We search for the strain along [010] under uniaxial stress that brings the transverse strain of Li5PS4Cl2 (Amm2) to 0.31 %, within 0.05 %, using PET-MAD-S 1.6+D3(BJ) calculations in UPET. Results can be obtained for -1.5, -0.75, +0.75 and +1.5 %, but not for intermediate or other settings.

A first run at −0.75 % gives 0.18 %.

The value so far is too low. Since a crystal that is stretched in one direction usually shrinks across it, the next setting is −1.5 %, which gives 0.41 %.

Settings −1.5 % and −0.75 % are neighbours, and their results lie on either side of the target, 0.31 %. Neither is within tolerance, so no setting qualifies. The closest result is 0.41 %, for −1.5 %, and a straight line between the two reaches the target at about −1.17 %.